**Choosing the biaxial strain in the (0001) plane at which BaSrTi2O6 (R3m) attains a required minimum direct gap**

At which biaxial strain in the (0001) plane does the minimum direct gap of BaSrTi2O6 (R3m) reach 2.32 eV, to within 0.01 eV? Calculations with optB88-vdW in SIESTA are used to find out. The geometries were not relaxed with the method used here but beforehand with PBE. The choice of settings is limited to -2.4, -1.6, -0.8 and 0 %, and no further values can be calculated.

Starting at 0 %, we obtain 2.36 eV. With the first setting already at the limit of the range and its result too high, every remaining candidate lies on one side. Next in line is -1.6 %, with a result of 2.26 eV.

A linear estimate from the last two runs puts the target at roughly -0.64 %. We therefore run at -0.8 %, the closest available setting, and obtain 2.32 eV. This meets the target. The setting sought is -0.8 %, where the value is 2.32 eV, and three runs were needed to find it.

The table below lists every run described above, in the order in which it was carried out.

\begin{tabular}{lr}
\hline
strain (\%) & minimum direct gap (eV) \\
\hline
0 & 2.36 \\
-1.6 & 2.26 \\
-0.8 & 2.32 \\
\hline
\end{tabular}